We wish to identify which of 11 crystals that contain germanium comes within 4.0 GPa of a shear modulus of 112.8 GPa. Each candidate is calculated separately in SevenNet with SevenNet-l3i5. Before we begin, it is helpful to see the mean nearest-neighbour distance of each candidate. The values in the table come from earlier calculations.

```
candidate	mean nearest-neighbour distance (Å)
TiGe2SnO6 (P4/mmm)	2.12
Si3Ge3N8 (R3)	1.78
MgGeO3 (Pnma)	1.95
Ni2PtSi4Ge (P2/m)	2.35
La2MnCoSiGe (Pm)	2.59
NbWMo2Si4Ge4 (P1)	2.66
Cu2AgGe (Pm)	2.58
Hf2SiGeO8 (C2/m)	1.88
Mn2GeO4 (spinel)	1.93
Sr2SiGeO6 (Pmma)	2.02
Hf2SiGeO8 (Cmm2)	1.89
```

Earlier results for crystals that contain germanium show that those with a larger mean nearest-neighbour distance mostly have a lower shear modulus. We use this trend to guide our choice.

For the first run we choose Cu2AgGe, and obtain 17.9 GPa. This is too low, so we next choose a crystal with a smaller mean nearest-neighbour distance: Si3Ge3N8, whose mean nearest-neighbour distance is 1.78 Å. It gives 118.3 GPa. From a straight line through the last two results we estimate a mean nearest-neighbour distance of about 1.82 Å. The best match among the remaining crystals is Hf2SiGeO8 (C2/m) (1.88 Å), for which we find 118.1 GPa. We are above the target, so we look for a larger mean nearest-neighbour distance. The choice falls on Mn2GeO4, with 1.93 Å, which gives 52.1 GPa. The result falls short of the target. Following the rule of thumb, we move to a smaller mean nearest-neighbour distance and calculate Hf2SiGeO8 (Cmm2), whose mean nearest-neighbour distance is 1.89 Å. The result is 116.2 GPa. Since the value lies within the tolerance, this is the crystal we set out to find. In total the search required five runs.